Biaxial strain in the (0001) plane as a control parameter for the mean nearest-neighbour distance of Cu5Ge2 (R-3m)

For Cu5Ge2 (R-3m), the biaxial strain in the (0001) plane required to bring the mean nearest-neighbour distance to 2.408 Å, within 0.002 Å, was established by a series of PET-MAD-S 1.6 calculations with UPET. Runs can be performed only at the settings -3.6, -2.4, -1.2 and 0 %, and no intermediate values are accessible.

At 0 %, a value of 2.438 Å was obtained. The value obtained so far was too high. Since stretching a crystal usually moves its atoms apart, the search moved to -2.4 %, which gave 2.421 Å. A straight line through the last two runs reaches the target at about -4.2 %. The nearest available setting, -3.6 %, gave 2.408 Å. This result agrees with the target within the tolerance, so that no further runs were required.